Calculations with r2SCAN+rVV10 in VASP are used to track down the biaxial strain in the (0001) plane at which the maximum atomic spin moment of VSeS (P-6m2) comes to 1.09 μB, allowing a margin of 0.01 μB. The structures themselves were not optimized in this step but had already been relaxed with PBE+D3(BJ). Runs are available at -2, -1, 0, +1 and +2 % and at no other settings.

Starting at -1 %, the calculation returns 1.01 μB. This result is below the target, and one run alone cannot show which way the setting should move, so the next run is made at 0 %, giving 1.03 μB.

Fitting a straight line to the last two points puts the target near +3.0 %. At +2 %, the nearest setting available, the result is 1.09 μB. This result is close enough to the target of 1.09 μB, and the search stops.